Calculations with r2SCAN in VASP 6.6.1 are used to find the biaxial strain in the (001) plane at which the minimum direct gap of BaO2 (I4/mmm) comes to 2.745 eV, within 0.010 eV. Only the settings -2.4, -1.2, 0, +1.2 and +2.4 % are available for the runs.

A first run was made at +2.4 %, giving 2.621 eV.

The first run used an extreme setting and gave too low a value. The search can therefore proceed in one direction only, and +1.2 % is selected next. The result is 2.679 eV.

The linear estimate based on the last two runs is about -0.2 %. Since 0 % is the nearest available setting, it was chosen, giving 2.742 eV.

As the target is reached within the tolerance, the search is stopped. Three runs were made in all.